Our question is which of 11 crystals that contain platinum has a maximum zone-centre phonon frequency without LO shift equal to 429.11 cm⁻¹, within a tolerance of 8.00 cm⁻¹. We answer it by calculating one candidate at a time, with PET-OMat-S in UPET 0.3.1.

Before we begin, we collect the known values of mean atomic mass for all candidates in a table.

| candidate | mean atomic mass (u) |
|---|---|
| MnNi4PdPt2 (Pmm2) | 98 |
| CrPt3Si4 (R3) | 94 |
| Ni2PtRuSi4 (Pm) | 66 |
| MnAlPtSn (F-43m) | 99 |
| Cu5AgPtIr (Pmm2) | 102 |
| Pd3Pt2IrSi3 (Pm) | 110 |
| Fe2CoPt (P2/m) | 91 |
| Cu3Pt7 (C2) | 156 |
| Zn5Ni4Pt (C2/m) | 76 |
| PtBi (NiAs type) | 202 |
| MnCoNi4Pt2 (Pmm2) | 92 |

It helps to know a trend seen in earlier results for crystals that contain platinum: a higher mean atomic mass usually comes with a lower maximum zone-centre phonon frequency without LO shift. We rely on this trend when picking candidates.

Our starting candidate is CrPt3Si4, whose maximum zone-centre phonon frequency without LO shift is found to be 353.55 cm⁻¹. We are below the target, so we look for a lower mean atomic mass. The choice falls on Ni2PtRuSi4, with 66 u, which gives 423.90 cm⁻¹. Its value matches the target of 429.11 cm⁻¹ within the tolerance, so this crystal is the one we sought.